The search determines the biaxial strain in the (0001) plane at which the band gap of ZrHf2Se3S3 (P3m1) reaches 0.28 eV to within 0.02 eV, using r2SCAN+D3(BJ) calculations in VASP 6.6.1. Results are available solely for -1.5, -0.75, 0, +0.75 and +1.5 %.

Run one, at 0 %, gives 0.51 eV. To learn which way lowers the value, which is too high, a second run at -0.75 % follows, with 0.40 eV.

A linear estimate places the target at about -1.57 %. The run at the nearest setting, -1.5 %, yields 0.28 eV. This is within the tolerance of the target, and the search ends.